The target is a transverse speed of sound of 1.52 km/s, within 0.08 km/s. The candidates are 12 crystals of space group Cm. They are calculated one after the other with SevenNet-l3i5 in SevenNet.

The table lists the mean nearest-neighbour distance of each candidate from earlier calculations.

```
candidate     mean nearest-neighbour distance (Å)
Cd2Cu2SeS3                                  2.372
AlGa5PN5                                    1.982
Al6PN5                                      1.938
WSiGe                                       2.660
AlGa5AsN5                                   1.988
Zn3CdO4                                     2.029
Al2GaBAs4                                   2.293
Ge5Te3SeS                                   2.667
AlGa5SbN5                                   1.989
AlGa2InSb3As                                2.620
AlIn3O6                                     2.010
Lu2AlGaO6                                   1.936
```

Among crystals of space group Cm, those with a larger mean nearest-neighbour distance mostly have a lower transverse speed of sound. We use this trend to choose the next candidate.

AlIn3O6 is calculated first and gives 2.20 km/s. Above target. We move to a larger mean nearest-neighbour distance and calculate Al2GaBAs4, at 2.293 Å. This gives 2.66 km/s. With Al2GaBAs4, the value went the wrong way. The mean nearest-neighbour distance alone does not decide the outcome. We go on. Since the result is too high, the next choice is AlGa2InSb3As, with a larger mean nearest-neighbour distance of 2.620 Å. The calculation gives 1.90 km/s. Since the result is too high, the next choice is Ge5Te3SeS, with a larger mean nearest-neighbour distance of 2.667 Å. The calculation gives 1.51 km/s. Its result lies within the tolerance of the target value, 1.52 km/s. This crystal is the one sought.